We want the pressure at which the lattice parameter a of Si6Ge5C (P3m1) comes to 3.774 Å, give or take 0.005 Å, and we are finding it with MACE-MPA-0 in MACE. Runs are only possible at 0, 2, 4 and 6 GPa.

First up is the run at 0 GPa, which gives 3.813 Å.

Our current value is too high, and pressure usually shortens the lattice parameters. That tells us which side to search, so the next setting was 2 GPa, giving 3.784 Å.

The value moved toward the target but fell short, so the next run is further along, at 4 GPa, giving 3.758 Å.

No setting meets the tolerance. The neighbours 2 GPa and 4 GPa bracket the target of 3.774 Å, with 2 GPa nearer at 3.784 Å. Drawing a straight line between their results, we would expect 3.774 Å at about 2.8 GPa.